**Which crystal fits? A target density among crystals of space group Pmm2**

This search covers 10 crystals of space group Pmm2. The goal is a density of 5.486 g/cm³, within 0.070 g/cm³. Candidates are calculated one at a time with PBE in VASP. The table below lists the candidates with their known mean atomic mass.

| candidate | mean atomic mass (u) |
|---|---|
| Al3InAs4 | 61.9 |
| Mg3Hf | 62.9 |
| In5Sb3As2 | 108.9 |
| Zn3BeSe4 | 65.1 |
| Si3C2 | 21.7 |
| CrIn2N2 | 61.9 |
| Si8O15 | 20.2 |
| Ti2B3 | 25.6 |
| Ti3NiSi4 | 39.3 |
| ZnBe2Te4S | 78.2 |

Earlier results for crystals of space group Pmm2 show a trend. Those with a higher mean atomic mass mostly have a higher density. We use this to choose the next candidate.

1. Mg3Hf is calculated first. Its density is 4.785 g/cm³.
2. This is too low. So we pick a crystal with a higher mean atomic mass: ZnBe2Te4S, with 78.2 u. It gives 5.088 g/cm³.
3. A straight line through the last two results puts the target at a mean atomic mass of about 98.3 u. Of the remaining candidates, In5Sb3As2 comes nearest, with 108.9 u. It gives 6.669 g/cm³.

Look at the range of mean atomic mass that the search points to. It runs from 78.2 u to 108.9 u. This range follows from the results so far and from the rule that guided the search. None of the remaining candidates lies in it. Of all crystals tried in the three runs, ZnBe2Te4S came nearest, at 5.088 g/cm³. So the search ends without finding the wanted crystal.